## Strain normal to the plane of Pb5Te3Se2 (C2/m) as a function of biaxial strain in the (001) plane

At what biaxial strain in the (001) plane does the strain normal to the plane of Pb5Te3Se2 (C2/m) come to -0.37 %, within 0.07 %? Calculations with MACE-MPA-0 in MACE 0.3.16 answer this. The runs are restricted to -1, -0.5, +0.5 and +1 %.

At -1 % the result is 0.72 %. It is known that a crystal that is stretched in a plane usually gets thinner across it. As the value obtained so far is too high, +0.5 % is chosen next and yields -0.34 %. This meets the target within the tolerance and concludes the search.